Setting the maximum zone-centre phonon frequency without LO shift of GaInS2 (R3m) through the biaxial strain in the (0001) plane

This section determines, by calculation with PBE+D3(BJ) in VASP, the biaxial strain in the (0001) plane that gives GaInS2 (R3m) a maximum zone-centre phonon frequency without LO shift of 310.26 cm⁻¹ to within 1.00 cm⁻¹. At settings other than -2, -1, 0, +1 and +2 %, no runs could be done.

The calculation at 0 % serves as a starting point and gives 323.23 cm⁻¹. This value is too high. Since a single run does not indicate in which direction to proceed, a second run is made at +1 %. It gives 316.90 cm⁻¹. A straight line through the last two runs reaches the target at about +2.0 %. The nearest available setting is +2 %, which gives 310.52 cm⁻¹. The deviation from the target is now within the tolerance, and the search is concluded.